### A search over share of S replaced by Se for a given band gap in ZnHgSnS4 (I-4)

To see at which share of S replaced by Se ZnHgSnS4 (I-4) attains a band gap of 1.026 eV, within 0.030 eV, we run a sequence of calculations with PBEsol in VASP 6.6.1. We should keep in mind that runs can only be made at the following settings: 0, 25, 50, 75 and 100 %.

We begin at 75 % and obtain 0.730 eV.

We are too low, but one run does not show which direction raises the value. A second run at 50 % gives 0.839 eV.

A linear estimate from the last two runs puts the target at roughly 7 %. The nearest setting is 0 %, which gives 1.228 eV.

Treating the last two runs as lying on a straight line, the target falls at about 26 %. At 25 %, the nearest available setting, we find 1.015 eV.

That lies within the tolerance of the target, so the search ends here.